Search among crystals of two elements for a target electronic permittivity

This memo sets out a search among 13 crystals of two elements for an electronic permittivity of 2.5 within 0.3, calculating one candidate at a time with PBE in Quantum ESPRESSO. Previous calculations provide the minimum direct gap for each candidate, as follows.

| candidate | structure | minimum direct gap (eV) |
|---|---|---|
| RbF | P6_3/mmc | 4.868 |
| GaN | zinc blende | 1.568 |
| TlF | zinc blende | 3.185 |
| Li3As | Fm-3m | 2.311 |
| AlCl3 | ReO3 type | 1.358 |
| Li3As | P6_3/mmc | 1.757 |
| BAs | wurtzite | 2.067 |
| CsBr | rock salt | 4.274 |
| SrF2 | Pnma | 6.992 |
| TlCl | CsCl type | 2.193 |
| TlCl | zinc blende | 3.339 |
| LuF3 | ReO3 type | 7.734 |
| TlCl | Cmcm | 2.599 |

Earlier results for crystals of two elements show that those with a larger minimum direct gap mostly have a lower electronic permittivity. This guides the choice of candidates.

RbF was calculated first and gives 1.9. The value falls short of the target. We therefore moved to CsBr, whose minimum direct gap is smaller at 4.274 eV, and obtained 2.5. This crystal fits the target, and the search stops here.